# Rb2CaHfSe4 (C2/m): search over strain along [100] under uniaxial stress for a target minimum direct gap

Aim of this series: the strain along [100] under uniaxial stress giving Rb2CaHfSe4 (C2/m) a minimum direct gap of 1.956 eV within 0.006 eV, found from runs with HSE06@PBE in GPAW. Structures used here came from an earlier relaxation with PBEsol. Settings available for the runs: 0, +1.2, +2.4 and +3.6 %. Nothing in between could be run.

A first calculation at 0 % gave 2.028 eV.

The result of the first run, made at an end of the range of settings, was too high. That left only the settings on one side. +2.4 % was tried next and gave 1.952 eV.

That met the target within the tolerance. The search was closed after two runs.

For exactly 1.956 eV, interpolation between the runs gave a setting of about +2.27 %.